### Determination of the strain along [001] under uniaxial stress at which LaC2 (I4/mmm) attains a target density

The question addressed was at which strain along [001] under uniaxial stress the density of LaC2 (I4/mmm) attains 5.474 g/cm³, within 0.005 g/cm³. It was answered by PBEsol calculations performed with VASP 6.6.1. No runs can be carried out except at -0.8, 0, +0.8 and +1.6 %.

The starting point was +0.8 %, for which 5.442 g/cm³ was found. So far the result is too low. It is known that stretching a crystal usually lowers its density. Accordingly, 0 % is chosen as the next setting, and 5.476 g/cm³ is obtained. The target of 5.474 g/cm³ is thus met within the tolerance, and the search is ended after two runs.